Runs with PET-OMAD-S in UPET were used to locate the biaxial strain in its plane at which the maximum zone-centre phonon frequency without LO shift of GeSnSe2 (single layer) equals 219.5 cm⁻¹ to within 0.6 cm⁻¹. Runs are restricted to the following settings: 0, +1, +2 and +4 %.

The first run is at 0 % and gives 213.0 cm⁻¹.

The opening run was at the limit of the settings and gave too low a value. All other settings are therefore on the same side, and +2 % came next. It returned 219.6 cm⁻¹. This is close enough to 219.5 cm⁻¹, and the search ends after two runs.